Which of 10 films that contain aluminium has a band gap of 2.75 eV within 0.08 eV is determined by PBE calculations in the unnamed code, one candidate at a time. The mean nearest-neighbour distance of each candidate is known from earlier calculations:

| candidate | crystal structure | film | mean nearest-neighbour distance (Å) |
|---|---|---|---|
| AlGaInAs3(010) | – | 10 Å, As at the surface | 2.51 |
| Al3In2Sb5(11-20) | R3m | 9.0 Å | 2.72 |
| TiAl2CoPt2(010) | Amm2 | 3.9 Å | 2.36 |
| Al6CuPt2(100) | I4/mmm | 8.3 Å | 2.51 |
| Al2NiCu(010) | Cm | 4.4 Å | 2.46 |
| LiAl3(111) | Cu3Au type | 11.6 Å | 2.83 |
| Al2O3(001) | C2/m | 11.0 Å | 1.78 |
| Al5As3P2(11-20) | R3m | 4.0 Å | 2.36 |
| Ti2AlGa(110) | Pmmm | 9.3 Å | 2.77 |
| AlGa2P3(100) | Imm2 | 11.7 Å | 2.36 |

Among films that contain aluminium, a larger mean nearest-neighbour distance has mostly gone with a smaller band gap in earlier results. The search uses this as a guide.

The first candidate is Al5As3P2(11-20), with a band gap of 2.07 eV. This is too low, so a crystal with a smaller mean nearest-neighbour distance is next: Al2O3(001), at 1.78 Å. It gives 2.76 eV. The result is within tolerance, and the search ends with this crystal after two runs.